Screening crystals that contain zirconium for a specified minimum direct gap

To find a crystal with a minimum direct gap of 2.6 eV, within 0.1 eV, among 8 crystals that contain zirconium, the candidates are calculated successively with PBEsol in Quantum ESPRESSO. The formation energy of each candidate is known from earlier calculations and is listed below.

<table>
<tr><th>candidate</th><th>formation energy (eV/atom)</th></tr>
<tr><td>BaSrZr2O6 (Pmm2)</td><td>-3.3516</td></tr>
<tr><td>Zr3Si3N8 (Pm)</td><td>-1.2207</td></tr>
<tr><td>Zr2HfO6 (P-3m1)</td><td>-3.5270</td></tr>
<tr><td>Sr2ZrHfO6 (Pmm2)</td><td>-3.3990</td></tr>
<tr><td>BaZr2SnO6 (P4/mmm)</td><td>-2.8914</td></tr>
<tr><td>Zr2CoAuSn2 (R3m)</td><td>-0.6543</td></tr>
<tr><td>ZrTiPb2O6 (I4mm)</td><td>-2.4523</td></tr>
<tr><td>ZrGeO4 (P2/c)</td><td>-2.5197</td></tr>
</table>

Previous results for crystals that contain zirconium indicate that the minimum direct gap is mostly smaller where the formation energy is higher. This relation informs the selection.

For Zr2HfO6, the first candidate, the calculation yields 3.7 eV.

This result is too high, so a crystal with a higher formation energy is taken next: ZrTiPb2O6, with a formation energy of -2.4523 eV/atom. It gives 2.6 eV.

This identifies the crystal sought, and the search concludes after two runs.